A search among crystals that contain molybdenum for a crystal with a given elastic constant C33

The question is which of 11 crystals that contain molybdenum has an elastic constant C33 of 415.66 GPa, within 20.00 GPa. We calculate the elastic constant C33 for one candidate at a time, with PET-OMat-S in UPET.

The following table gives, for each candidate, the formation energy as found in earlier calculations.

\begin{tabular}{lrr}
\hline
candidate & structure & formation energy (eV/atom) \\
\hline
NbMoN2 & P6\_3/mmc & -0.7918 \\
NbMo3N4 & P-6m2 & -0.6327 \\
CrW2MoN4 & P3m1 & -0.4094 \\
NbCo6Mo & P-6m2 & -0.1194 \\
FeNiMo & P3m1 & 0.2063 \\
TiCo8Mo3 & P3m1 & -0.0550 \\
VMoP2 & P3m1 & -0.7354 \\
Nb5WMo4 & P4/mmm & -0.0784 \\
RuMo3Si4 & P-6m2 & -0.3669 \\
TaNbMo6 & P4/mmm & 0.2297 \\
CrMoC & I-4m2 & 0.0083 \\
\hline
\end{tabular}

To guide the choice, we rely on a trend seen in earlier results for crystals that contain molybdenum: where the formation energy is higher, the elastic constant C33 is mostly lower. For Nb5WMo4, the first candidate, the elastic constant C33 is 337.50 GPa. The result is below the target. We therefore choose a candidate with a lower formation energy, namely NbCo6Mo (-0.1194 eV/atom), and obtain 415.40 GPa. Hence this crystal is the one we set out to find, and the search ends.